At what biaxial strain in the (001) plane does the density of Ti3Te4 (C2/m) reach 6.364 g/cm³, within 0.009 g/cm³? We answer this with PBE calculations in VASP. Only -1, -0.5, 0, +0.5 and +1 % can be used as settings for the runs.

The first run, at 0 %, gives 6.404 g/cm³. The current value is too high. As stretching a crystal usually lowers its density, +1 % is the sensible next step, and it gives 6.312 g/cm³. From the last two runs, a linear estimate gives roughly +0.43 %. The run at +0.5 %, the closest available, yields 6.358 g/cm³. That is within the tolerance of the target, so the search stops here.